The formation energy across crystals of space group C2: looking for a given value

There are 10 crystals of space group C2 to choose from. The target is a formation energy of -0.4434 eV/atom, with a tolerance of 0.0900 eV/atom. The candidates are calculated one after another with PBE in the unnamed code. The mean atomic mass is already known for every candidate. It is listed in the table below.

| candidate | mean atomic mass (u) |
|---|---|
| AlInHgTe2Se2 | 107.93 |
| LuB3O6 | 30.34 |
| TiTa3Si6Ge2 | 75.37 |
| Ta5O12 | 64.51 |
| V5O12 | 26.28 |
| ScGaSi2O7 | 25.71 |
| Nb5O12 | 38.62 |
| Au4N3Cl3 | 93.63 |
| Si2SnCO8 | 26.24 |
| MgZn3Cd2O6 | 45.10 |

Earlier results for crystals of space group C2 show a trend. Those with a higher mean atomic mass mostly have a higher formation energy. We use this to guide the choice. For the first run, I chose V5O12. Its calculated formation energy is -2.2849 eV/atom. The last result is below the target. So I looked for a higher mean atomic mass. TiTa3Si6Ge2 has a mean atomic mass of 75.37 u and gives -0.4004 eV/atom. The result lies within the tolerance. This crystal is the answer, found after two runs.